Screening of crystals that contain caesium for a wanted minimum direct gap

Calculations with PBEsol in VASP are made for one candidate at a time, to find which of 13 crystals that contain caesium has a minimum direct gap of 1.188 eV within 0.100 eV. For each candidate, the formation energy from earlier calculations is shown in the table.

```
candidate             formation energy (eV/atom)
Cs4AsF (R-3m)                             -0.969
Cs2TaNbO6 (Pmm2)                          -2.602
CsInSe3 (P2_1/c)                          -0.704
CsMgBr3 (P6_3/mmc)                        -1.810
Cs4ZrHfI12 (R-3m)                         -1.468
Cs2GeSnI6 (R3m)                           -1.075
Cs2Pb2O3 (R-3m)                           -1.274
Cs2Ge2BrCl5 (Cmmm)                        -1.362
Cs2SnPbIBr5 (Pmmm)                        -1.331
CsZr2BiO6 (P4/mmm)                        -2.585
Cs2PtC2 (P-3m1)                           -0.051
CsKTe (half-Heusler)                      -0.986
Cs3RbLi2In2F12 (R3m)                      -2.771
```

It is known from earlier results for crystals that contain caesium that the minimum direct gap is mostly smaller when the formation energy is higher. The search is directed accordingly. As the first candidate, Cs2TaNbO6 is calculated, and its minimum direct gap comes out as 2.686 eV. This is too high, so a crystal with a higher formation energy is taken next: CsMgBr3, with -1.810 eV/atom. It gives 4.085 eV. Contrary to the rule of thumb, CsMgBr3 gives a value further from the target, which shows that the formation energy is not the only factor. The search goes on. Since the target has been exceeded, CsInSe3 is chosen for its higher formation energy of -0.704 eV/atom, and it gives 1.363 eV. Too high a value is obtained, so the search moves to a higher formation energy. For Cs2PtC2, with -0.051 eV/atom, the result is 1.212 eV. The target value of 1.188 eV is reached with this crystal, after four runs in total.